Screening silver-doped crystals for a target substitution energy

We sought which of 12 silver-doped crystals has a substitution energy of 1.3 eV, within 0.1 eV, calculating the substitution energy one candidate at a time with PBEsol in the unnamed code. The distance to the site's neighbours of each candidate is known from earlier calculations and is listed in the following table.

```
candidate    crystal structure                      defect  mean distance to neighbours (Å)
RuSi                 CsCl type  Ag-doped, cell of 32 atoms                           2.5956
Sr2AlGa3Au4               C222  Ag-doped, cell of 30 atoms                           2.6227
Li4MgHg2Ge                 R3m  Ag-doped, cell of 32 atoms                           2.7530
BiFeO3                     R3c  Ag-doped, cell of 30 atoms                           2.4946
CuInS2                   I-42d  Ag-doped, cell of 32 atoms                           2.4626
MgSiP2                   I-42d  Ag-doped, cell of 40 atoms                           2.4791
GaN                zinc blende  Ag-doped, cell of 32 atoms                           2.1586
MgZnTe2                    R3m  Ag-doped, cell of 32 atoms                           2.7328
MnNi9Pt2                  Cmmm  Ag-doped, cell of 24 atoms                           2.5684
TiPtSi2                     Pm  Ag-doped, cell of 32 atoms                           2.7253
Cu3Ge                 P6_3/mmc  Ag-doped, cell of 24 atoms                           2.6621
LiCdPt6                 P4/mmm  Ag-doped, cell of 32 atoms                           2.7902
```

For silver-doped crystals, earlier results indicate that the substitution energy is mostly lower where the distance to the site's neighbours is larger. We use this to guide the choice.

1. A first calculation for Ag-doped TiPtSi2 gives 1.7 eV.
2. Being too high, this led us to a candidate with a larger distance to the site's neighbours, namely Ag-doped Li4MgHg2Ge (2.7530 Å), for which the calculation gives 0.3 eV.
3. With the result below the target, we turned to Ag-doped MgZnTe2, whose distance to the site's neighbours of 2.7328 Å is smaller, and found 1.3 eV.

The search therefore ends with this crystal, which is the one that was sought.